Using VASP with r2SCAN, runs for KLaRu2O6 (P4/mmm) at different values of biaxial strain in the (001) plane are made until the volume per atom comes within 0.02 Å³ of 11.83 Å³. Runs can be done at -2.25, -1.5, -0.75 and 0 % only.

First run at 0 %: 12.25 Å³. Current result is too high, and stretching a crystal usually gives it more volume. That points to −0.75 %, which comes out at 12.11 Å³. The target should fall at about −2.25 %, going by a straight line through the last two runs. −2.25 % is the nearest available choice and gives 11.84 Å³. This meets the tolerance. Search finished.